Finding a target density of states near the Fermi level within films with (100) faces

Among 12 films with (100) faces, we look for a density of states near the Fermi level of 0.699 states/eV per atom, allowing a tolerance of 0.020 states/eV per atom. The density of states near the Fermi level is computed with PBEsol in SIESTA, one candidate at a time. As a starting point, the table below gives the mean nearest-neighbour distance of each candidate, taken from earlier calculations.

| candidate | crystal structure | film | mean nearest-neighbour distance (Å) |
|---|---|---|---|
| HfGaNi2As(100) | I4mm | 3.8 Å | 2.314 |
| MgGaN(100) | P4/nmm | 7.9 Å | 1.950 |
| NbMo(100) | P2/m | 9.3 Å | 2.619 |
| RuAsN(100) | Pmn2_1 | 8.5 Å | 1.958 |
| AuSn2Pb2(100) | Aea2 | 13.9 Å | 2.853 |
| SrRu2As2(100) | I4/mmm | 8.3 Å | 2.569 |
| NiGe(100) | Pnma | 10.6 Å | 2.358 |
| Hf2In5(100) | P4/mbm | 15.3 Å | 2.975 |
| In2BAsP2(100) | I-4m2 | 5.7 Å | 2.310 |
| BaNiS2(100) | P4/nmm | 8.7 Å | 2.439 |
| PdPtSi(100) | I-4m2 | 4.0 Å | 2.419 |
| TiGaSb(100) | Fdd2 | 5.3 Å | 2.625 |

Among films with (100) faces, a larger mean nearest-neighbour distance has mostly gone together with a higher density of states near the Fermi level in earlier results, and the choice of candidates is guided by this. We start with TiGaSb(100), which gives 0.839 states/eV per atom. Because this is too high, the search moves to PdPtSi(100), a crystal with a smaller mean nearest-neighbour distance of 2.419 Å. Its result is 0.422 states/eV per atom. From the last two results, a linear estimate suggests a mean nearest-neighbour distance of about 2.556 Å. We therefore calculate SrRu2As2(100), whose mean nearest-neighbour distance of 2.569 Å is the closest left, and obtain 0.807 states/eV per atom. A linear estimate from the last two results places the target near a mean nearest-neighbour distance of 2.527 Å. The closest remaining candidate is BaNiS2(100) (2.439 Å), which yields 0.712 states/eV per atom. The search thus ends with this crystal, which meets the target within the tolerance.